This search looks for the share of Ge replaced by Se that brings the lattice parameter a of GeO2 (rutile) to 4.489 Å, with a tolerance of 0.004 Å, using HSE06 calculations run in the unnamed plane-wave code. We were able to run the calculations at 0, 6.25, 12.5 and 25 %, and at no other settings.

The initial setting is 0 %, and it gives 4.409 Å. With the first run at the extreme setting and its value too low, there is no room to move outward. The search proceeds with 6.25 % and obtains 4.427 Å. A straight line through the last two runs reaches the target at about 27.8 %. The nearest available setting is 25 %, which gives 4.487 Å. This lies within the tolerance, which completes the search.